Using MACE with MACE-MPA-0, we locate the shear strain between [11-20] and [0001] at which TaNbAsP (P3m1) reaches a mean nearest-neighbour distance of 2.5076 Å to within 0.0020 Å. The available settings are limited to 0, +1.2, +2.4 and +3.6 %.

Our starting point is 0 %, with a result of 2.5456 Å. The result at the extreme setting exceeds the target, which leaves settings on a single side. Of these, +2.4 % is the next to run, and it returns 2.5196 Å. A linear estimate from the last two runs places the target near +3.5 %. We run the closest available setting, +3.6 %, and obtain 2.5069 Å. This satisfies the tolerance, and the search concludes.